Finding the strain along [010] under uniaxial stress that gives LaLuO3 (C2/m) a chosen minimum direct gap

Our target is a minimum direct gap of 3.972 eV for LaLuO3 (C2/m), with a tolerance of 0.007 eV. The setting we vary is the strain along [010] under uniaxial stress, and each run uses PBE+D3 in CP2K 2026.2. All structures were first relaxed with PBE and then used as they were. The workflow can run calculations only at -1.5, -0.75, 0, +0.75 and +1.5 %.

Our first setting is -1.5 %. The result is 3.951 eV. Since the first run already sat at one end of the range and fell short, the search can only continue in one direction. The next run uses 0 % and returns 4.014 eV. A linear estimate based on the last two runs points to about -1.00 %. At -0.75 %, the closest setting available, we obtain 3.986 eV. Since -1.5 % and -0.75 % are neighbours and their results enclose 3.972 eV without either being within the tolerance, no available setting satisfies the criterion. The closest result, 3.986 eV, comes from -0.75 %. A straight line drawn between the two results meets the target at about -1.05 %.

Here is the full list of runs, kept in the same order as they were made.

| strain (%) | minimum direct gap (eV) |
|---|---|
| -1.5 | 3.951 |
| 0 | 4.014 |
| -0.75 | 3.986 |